Target: a density of 6.469 g/cm³ ± 0.010 g/cm³ for CdSnSe2 (P4/mmm). Setting varied: strain along [001] under uniaxial stress. Method: r2SCAN in GPAW. Runs are available only at -2.4, -1.2, 0, +1.2 and +2.4 %.

The search starts at 0 %, where the value is 6.494 g/cm³. Because stretching a crystal usually lowers its density, a value that is too high calls for a move toward +2.4 %. That run gives 6.394 g/cm³. The target lies between the results at 0 % and +2.4 %, so the next run is at +1.2 %, which gives 6.443 g/cm³. Neither 0 % nor +1.2 % gives a result within the tolerance, although the target of 6.469 g/cm³ falls between them. These are neighbouring settings, so no other choice remains. The closest result is 6.494 g/cm³, for 0 %, and a straight line between the two points reaches the target at about +0.6 %.